**Progress on finding the share of La replaced by Bi that gives La3GaBr3 (Pm-3m) the wanted formation energy**

Our aim was to locate the share of La replaced by Bi at which La3GaBr3 (Pm-3m) has a formation energy of −0.6126 eV/atom, allowing a deviation of 0.0600 eV/atom, and we did this through a series of PBE calculations in CP2K. Our runs are restricted to 0, 33.3, 66.7 and 100 %, which means any answer must come from among these points.

We began at 33.3 % and obtained −1.0474 eV/atom. That was lower than wanted, but one run could not show which way to go, so we probed at 100 % as well and found −0.2212 eV/atom.

Following a straight line through the previous two results, we expected to meet the target at about 68 %. The closest available setting, 66.7 %, gave −0.6524 eV/atom. This lies within the tolerance, so the search ended here after three runs.